**Finding the pressure at which GaCuAsCl (I2_12_12_1) reaches a target band gap**

Calculations with PBE in the unnamed code are used to determine the pressure at which the band gap of GaCuAsCl (I2_12_12_1) equals 0.25 eV, within a tolerance of 0.02 eV. Calculations can be carried out only at the following settings: 0, 2, 4 and 8 GPa.

The run at 0 GPa serves as a starting point and gives 0.21 eV. An extreme setting was tried first. Its result falls short of the target, which leaves settings on one side only. Next: 2 GPa, with 0.32 eV. The results for the neighbouring settings 0 GPa and 2 GPa enclose the target of 0.25 eV, but both miss the tolerance. Of the two, 0 GPa is closer, at 0.21 eV. A linear fit between them suggests that the target would be met at about 0.7 GPa.